The aim is to find which of 15 crystals that contain zirconium has a density of 5.879 g/cm³, to within 0.100 g/cm³. The density is calculated for one candidate at a time with MACE-MPA-0 in MACE.

The candidates, with their previously known mean atomic masses, are these:

| candidate | structure | mean atomic mass (u) |
|---|---|---|
| Zr2TiPb3O9 | Amm2 | 66 |
| ZrCrMoN3 | P3m1 | 47 |
| BaSrZr2O6 | Fm-3m | 50 |
| ZrTiSi2O8 | I-4 | 27 |
| ZrZnTl2S4 | C2/m | 87 |
| ZrHfTiSiO8 | Pmm2 | 39 |
| ZrTiO4 | I4_1md | 34 |
| ScZrGa2 | Pmmm | 69 |
| ZrHfAl4O10 | Amm2 | 34 |
| Zr3HfS8 | P-4m2 | 59 |
| ZrHfN2 | Fdd2 | 74 |
| ZrTiC2 | Pmmn | 41 |
| ZrTiO4 | Cmmm | 34 |
| ZrNbSi2Ge2 | C2 | 64 |
| Zr2HfSi2GeN8 | Cm | 43 |

Earlier results for crystals that contain zirconium show that those with a higher mean atomic mass mostly have a higher density, and this guides the choice of candidates. The search starts with ZrTiC2, which gives 5.721 g/cm³. This is too low, so a crystal with a higher mean atomic mass comes next: Zr2HfSi2GeN8, whose mean atomic mass is 43 u. It gives 5.948 g/cm³. The result is within tolerance of the target, which identifies this as the crystal sought.